The question is this. At which biaxial strain in the (0001) plane does the minimum direct gap of AlAsO4 (P3_121) reach 3.946 eV, within 0.006 eV? We answer it with calculations using PBEsol in VASP 6.6.1. Runs can only be made at 0, +1.5, +3 and +4.5 %.

A first calculation at +4.5 % gives 3.901 eV.

The opening run, at one extreme of the settings, fell short of the target. Because of this, only settings on one side are left. We try +1.5 % next and obtain 3.987 eV.

Drawing a straight line through the last two results, we expect the target near +2.9 %. We run at +3 %, the closest setting available, and obtain 3.946 eV.

This is within the tolerance of the target, so the search ends after three runs.

For reference, all of these runs are collected in the table that follows. They appear in the order in which they were carried out.

```
strain (%)  minimum direct gap (eV)
4.5                           3.901
1.5                           3.987
3                             3.946
```